The target is a density of 12.3 g/cm³ for CoRu3 (P-6m2), with a tolerance of 0.1 g/cm³. The setting varied is the biaxial strain in the (0001) plane. Each run uses PBEsol in Quantum ESPRESSO 7.5. Only the settings -2, -1, 0, +1 and +2 % were available for the runs.

The starting point is 0 %. It gives 11.9 g/cm³. The value obtained so far is too low. Since stretching a crystal usually lowers its density, the search moves to -2 %. This run gives 12.3 g/cm³. This value meets the target of 12.3 g/cm³ within the tolerance. The search is complete.